Calculations with revPBE in SIESTA are used to determine the biaxial strain in the (100) plane at which FeNiO2 (C2/m) reaches a mean nearest-neighbour distance of 2.1151 Å, allowing a deviation of 0.0008 Å. Calculations are available only at -1, 0, +1 and +2 %, so the answer can be given only in terms of these settings.

Starting at 0 %, the first run returns 2.1049 Å. It is established that stretching a crystal usually moves its atoms apart. As the value found up to this point is too low, the search continued at +1 %, where the calculation gave 2.1148 Å. With this value inside the tolerance, the search is complete, having taken two runs in total.